### Biaxial strain in the (010) plane required for a target volume per atom in TaNbMo2S8 (Imm2)

This memo describes a search for the biaxial strain in the (010) plane at which TaNbMo2S8 (Imm2) has a volume per atom of 18.844 Å³, within 0.050 Å³. Each run is a calculation with rev-vdW-DF2 in CP2K 2026.2. The available settings are limited to -1, 0, +1 and +2 %, and no runs are possible between or beyond them.

At 0 %, the first calculation gives 18.536 Å³. With the result too low, the choice of the next setting follows from the fact that stretching a crystal usually gives it more volume. Running +1 % gives 18.847 Å³. This is within the tolerance, so the search ends here after two runs. If one interpolates between the runs, the 18.844 Å³ mark would be hit at roughly +0.99 %.